The aim is to find the biaxial strain in the (100) plane at which GeO2 (rutile) has a mean nearest-neighbour distance of 1.8906 Å, within 0.0020 Å. Each run is a rigid-ion Morse calculation in LAMMPS. Runs are possible at -0.75, 0, +0.75 and +1.5 % only.

The first run, at 0 %, gives 1.8961 Å.

The result so far is too high, and stretching a crystal usually moves its atoms apart. This points to -0.75 %. Result: 1.8871 Å.

Between the neighbouring settings -0.75 % and 0 % the result passes through 1.8906 Å, yet neither is within tolerance. The nearer of the two is -0.75 %, giving 1.8871 Å. The linear estimate for the target is about -0.46 %.